For CaTi2PbO6 (P4mm), we search for the pressure that brings the minimum direct gap to 2.65 eV within 0.01 eV. Each run is a PBE calculation in VASP 6.6.1. The choice is limited to 0, 2.5, 5, 7.5 and 10 GPa. Runs at other settings are not possible.

Our starting point is 0 GPa, which gives 2.89 eV. Because the first run already sat at the end of the range and came out too high, every remaining setting lies on one side of it. We therefore continued with 5 GPa and obtained 2.71 eV. The last two points, joined by a straight line, suggest about 6.7 GPa. We take the nearest available setting, 7.5 GPa, which gives 2.68 eV. From the last two runs, a linear estimate gives about 10.0 GPa. At 10 GPa, the nearest available setting, the result is 2.65 eV. The result lies within the tolerance, which completes the search after four runs.